## The biaxial strain in the (0001) plane at which Ga3InSe2S2 (P3m1) reaches a target density

We want to find the biaxial strain in the (0001) plane at which the density of Ga3InSe2S2 (P3m1) reaches 4.54 g/cm³, within 0.01 g/cm³. We answer this with calculations using optB88-vdW in SIESTA. Only the following settings are possible for the runs: -2.25, -1.5, -0.75 and 0 %.

At -0.75 %, the first run gives 4.49 g/cm³. The value so far is too low. We know that stretching a crystal usually lowers its density. So the next run used -1.5 %. It gave 4.54 g/cm³. This is within the tolerance of the target, so the search ends.